Our question: among 13 crystals that contain silicon, which one has a minimum optical phonon frequency of 255.33 cm⁻¹, to within 9.00 cm⁻¹? Each candidate is calculated separately with r2SCAN in GPAW.

Here is the bulk modulus for each candidate, as found in earlier calculations.

```
candidate	bulk modulus (GPa)
Na2CdSiS4 (I-42m)	42.2
TiSiC2 (P3m1)	192.9
HfPtSi (half-Heusler)	172.4
SiGe (NiAs type)	81.8
Si5Ge3 (P-43m)	87.4
SiGe7 (P-43m)	75.2
ZnSiBiSb (I2_12_12_1)	51.5
SrSi2 (P4_132)	63.3
SiGe (P-6m2)	84.7
WSi2 (I4/mmm)	230.8
ZnAg2SiS4 (I-4)	68.7
NiSi2 (fluorite)	163.3
Si3As4 (P-43m)	66.1
```

When we look at earlier results for crystals that contain silicon, a higher bulk modulus tends to go with a higher minimum optical phonon frequency. That gives us a sensible way to choose.

1. The first candidate is Si3As4, and its minimum optical phonon frequency comes out as 102.59 cm⁻¹.
2. Too low. The next candidate should have a higher bulk modulus, so we take HfPtSi, at 172.4 GPa, and get 181.89 cm⁻¹.
3. To bring the value up toward the target, we try WSi2, with a higher bulk modulus of 230.8 GPa. The result is 261.50 cm⁻¹.

This crystal matches the target closely enough, and the search is complete.